Calculations with PBE+D3(BJ) in GPAW 26.7.0 are used to determine the pressure at which the lattice parameter c of SiPbP2 (P3m1) equals 8.0552 Å, within 0.0300 Å. Runs can be performed at 0, 2, 4 and 8 GPa, and at no other setting.

The first run, at 0 GPa, gives 8.4645 Å. It is known that pressure usually shortens the lattice parameters. As the value was too high, the search moved to 4 GPa, and the result was 8.0740 Å. The deviation from the target is within the tolerance. The search therefore ends.